Sought here is a crystal among 13 crystals of space group Pm that contain oxygen with a density of 3.5 g/cm³, within 0.2 g/cm³. Values come from PBEsol in VASP, one candidate at a time. Known values of mean atomic mass for the candidates are as follows.

```
candidate     mean atomic mass (u)
LaLuY2O6                      58.8
Li6AsPO8                      17.2
YbYH2O4                       41.0
ZrTi2Pb3O9                    63.5
Mg3ZnO4                       25.3
ZrHfNbGeO8                    46.9
ZnHgSe2O8                     46.0
K2S3N2O3                      25.0
Zr2N2O                        45.3
Zn2CdSnO4                     53.2
Nb2SnPb3O9                    71.3
Y2Ti4AgAuO12                  43.3
Ag2H2SO                       44.3
```

The choice is guided by earlier results for crystals of space group Pm that contain oxygen: where the mean atomic mass is higher, the density is mostly higher too.

With YbYH2O4 as the starting point, the result is 6.5 g/cm³. With the value too high, K2S3N2O3 is tried next for its lower mean atomic mass of 25.0 u. Result: 2.0 g/cm³. Linear estimate: a mean atomic mass near 30.3 u. The closest remaining candidate is Mg3ZnO4 at 25.3 u, which yields 3.5 g/cm³. The search ends here, after three runs: this crystal meets the target, 3.5 g/cm³.